Our search covers 12 crystals that contain nitrogen. The target is a band gap of 0.888 eV with a tolerance of 0.200 eV. Each step is one calculation with HSEsol in VASP. The crystal structures were relaxed beforehand with PBEsol, a different method from the one used for these values.

The mean atomic mass is already known for every candidate. It is listed below.

| candidate | structure | mean atomic mass (u) |
|---|---|---|
| ScAlN2 | C2/m | 25.0 |
| Al3AsPN | P3m1 | 33.5 |
| Sc5BN6 | P3m1 | 26.6 |
| ScAl2Ga3N6 | P31m | 32.7 |
| Al3SbN2 | P3m1 | 38.5 |
| NaGeNO | Pca2_1 | 31.4 |
| Sc2InN3 | P-3m1 | 41.1 |
| LaInN2 | P4/mmm | 70.4 |
| AlGaSbN | Pmm2 | 58.1 |
| ScN | WC type | 29.5 |
| ZnSnN2 | P3m1 | 53.0 |
| ScAlN2 | Pmmn | 25.0 |

Among crystals that contain nitrogen, a higher mean atomic mass has mostly gone with a smaller band gap in earlier results. This helps us decide which candidate to try.

We start the search with Al3AsPN and obtain 0.000 eV.

The value is below the target. We therefore choose ScAlN2 (C2/m), which has a lower mean atomic mass of 25.0 u, and obtain 1.826 eV.

A linear estimate from the last two results points to a mean atomic mass of about 29.4 u. Among the remaining crystals, ScN is closest at 29.5 u, and it yields 0.844 eV.

We are now within the tolerance, so this is the crystal the search was meant to find.